This search finds the biaxial strain in the (10-10) plane for which LaAlO3 (R-3c) reaches a mean nearest-neighbour distance of 2.0098 Å, with a tolerance of 0.0009 Å. Runs use PBEsol in Quantum ESPRESSO 7.5. Runs are possible only at -1, 0, +1 and +2 %.

The search begins at 0 %, with a result of 2.0182 Å.

The current value is too high, and stretching a crystal usually moves its atoms apart. The search therefore moves to −1 %. The result there is 2.0093 Å.

This is close enough to 2.0098 Å. The search is complete.